The search covers 11 crystals of space group Imm2 for a band gap of 2.277 eV, within 0.090 eV. Each candidate is run separately with RPBE in VASP. Structures come from an earlier relaxation with PBEsol.

Below, the mean atomic mass of each candidate, known in advance.

| candidate | mean atomic mass (u) |
|---|---|
| ZnSiO3 | 28 |
| Zn2HgSe3 | 95 |
| SiGeSnPbO8 | 46 |
| NiPtMo | 117 |
| ScAlGaN3 | 31 |
| NbVO4 | 35 |
| CoNiRu | 73 |
| SiGeSnCO8 | 30 |
| Nb2AsP | 73 |
| Al5As2P3 | 38 |
| HfTi3 | 81 |

The choice is guided by earlier results for crystals of space group Imm2: a higher mean atomic mass has mostly come with a smaller band gap. Starting with CoNiRu, the calculated band gap is 0.000 eV. Since the result falls short of the target, the next candidate is chosen with a lower mean atomic mass. This is ZnSiO3, with a mean atomic mass of 28 u, and its calculation yields 2.621 eV. The linear estimate from the last two results is a mean atomic mass of about 34 u. The closest remaining candidate is NbVO4, at 35 u: 0.000 eV. A straight line through the last two results puts the target at a mean atomic mass of about 29 u. Of those left, SiGeSnCO8 comes nearest (30 u) and gives 2.224 eV. This crystal fits the target, so the search stops here.